Searching among crystals of three elements for a crystal with a chosen elastic constant C11

Which of 10 crystals of three elements has an elastic constant C11 of 237.8 GPa, to within 7.0 GPa? The elastic constant C11 is calculated for one candidate after another with r2SCAN+D4 in the unnamed plane-wave code.

Listed here is volume per atom for the candidates, as found in earlier calculations.

| candidate | volume per atom (Å³) |
|---|---|
| CaMg2N2 (P-3m1) | 12.965 |
| CaMg2Bi2 (P-3m1) | 29.753 |
| Ag3SI (R3) | 23.146 |
| K4Br3Cl (Im-3m) | 29.922 |
| CaMg2Sb2 (P-3m1) | 28.117 |
| InCuSe2 (P6_3/mmc) | 26.047 |
| Al3BP4 (P-43m) | 17.981 |
| CaMg2As2 (P-3m1) | 23.058 |
| Al3BN4 (P-43m) | 9.156 |
| InCuO2 (P6_3/mmc) | 13.557 |

For crystals of three elements, earlier results indicate that elastic constant C11 mostly falls where volume per atom is larger. The search uses this to pick candidates.

Starting with InCuO2, the calculation gives 193.4 GPa.

Too low. Next is Al3BN4, whose volume per atom of 9.156 Å³ is smaller, with a result of 368.8 GPa.

Joining the last two results by a straight line gives a volume per atom of about 12.443 Å³. CaMg2N2, with 12.965 Å³, is nearest among those left and yields 235.8 GPa.

With this result the crystal that was looked for has been found.